# Which of the sheets that contain platinum reaches the wanted ionisation energy

This workflow searches 9 sheets that contain platinum for one whose ionisation energy equals 5.88 eV to within 0.04 eV, calculating candidates one after another with LDA in GPAW. Each candidate's band gap has been calculated before, and the table below summarizes these results.

| candidate | form | band gap (eV) |
|---|---|---|
| PtSe2 | single layer | 1.34 |
| PtSnSeS3 | single layer | 0.87 |
| Pt2SnTe4S2 | single layer | 1.08 |
| Pt2SnSe4S2 | single layer | 1.66 |
| PtSnS4 | single layer | 1.12 |
| Zr2PtSe6 | single layer | 0.54 |
| PtO2 | parallel, O over O | 1.54 |
| Zr2PtSnS8 | single layer | 0.84 |
| PtSnSe4 | single layer | 0.73 |

Among sheets that contain platinum, earlier results show that those with a larger band gap mostly have a higher ionisation energy. This guides the choice of the next candidate. Beginning with PtO2, the workflow obtains an ionisation energy of 6.93 eV. Since the result lies above the target, a crystal with a smaller band gap is taken next: PtSnSe4, at 0.73 eV, which gives 5.60 eV. From the last two points, a linear estimate suggests a band gap of roughly 0.90 eV. The candidate nearest to this is PtSnSeS3, with 0.87 eV, and its result is 5.90 eV. This crystal is therefore the one the search was looking for, and the search ends after three runs.